The density of states near the Fermi level of crystals of space group P3m1 that contain arsenic and the choice of a crystal

A density of states near the Fermi level of 0.374 states/eV per atom, within 0.010 states/eV per atom, is sought among 12 crystals of space group P3m1 that contain arsenic, calculating the candidates one by one with LDA in GPAW 26.7.0.

For each candidate the volume per atom is known from earlier calculations and appears in the following table.

```
candidate   volume per atom (Å³)
Ga2AsN                     16.44
CdSiAs2                    23.54
AlSbAsN                    19.84
GaBAsN                     13.59
AlBBiAs                    19.71
InB2As2P                   16.62
Al2InBiAs2                 26.49
SiPbAs2                    26.04
B2AsN                       9.44
AlGaAsN                    16.16
MgHg2AsP                   20.76
GaBAsP                     16.43
```

The choice is guided by earlier results for crystals of space group P3m1 that contain arsenic, in which the density of states near the Fermi level is mostly higher where the volume per atom is larger.

1. First, B2AsN is calculated, giving 0.047 states/eV per atom.
2. This result is too low, so a crystal with a larger volume per atom is taken next: CdSiAs2, with a volume per atom of 23.54 Å³. It gives 0.371 states/eV per atom.

This crystal matches the target, and the search ends here.